Among 8 crystals that contain zinc, the search is for one with a band gap of 1.190 eV within 0.060 eV, using vdW-DF-cx calculations in SIESTA, one candidate at a time. The table below lists the formation energy for each candidate, taken from earlier calculations.

| candidate | formation energy (eV/atom) |
|---|---|
| MgZnO2 (P4/mmm) | -2.25 |
| Zn2Sn3O5 (R-3m) | -1.12 |
| ZnNi (R-3m) | -0.14 |
| ZnCoO2 (P-6m2) | -1.13 |
| Mg3Zn2O5 (R-3m) | -2.38 |
| Zn4Te3Se (P-43m) | -0.37 |
| Zn3In2Ni3 (Pmm2) | -0.04 |
| CaZn3Cu2 (P6/mmm) | -0.23 |

Guiding the choice is a trend seen in earlier results for crystals that contain zinc, where a higher formation energy mostly goes with a smaller band gap.

First in line is ZnNi, whose band gap is 0.000 eV. Since the result is below the target, the next candidate has a lower formation energy. The choice is ZnCoO2 (-1.13 eV/atom), which gives 0.000 eV. With the result too low, MgZnO2 is chosen for its lower formation energy of -2.25 eV/atom. It yields 1.618 eV. Based on the results so far and the selection rule, the crystal sought should have a formation energy between -2.25 eV/atom and -1.13 eV/atom. None of the candidates not yet tried lies there, so the search closes after three runs without a match. The closest computed value belonged to MgZnO2: 1.618 eV.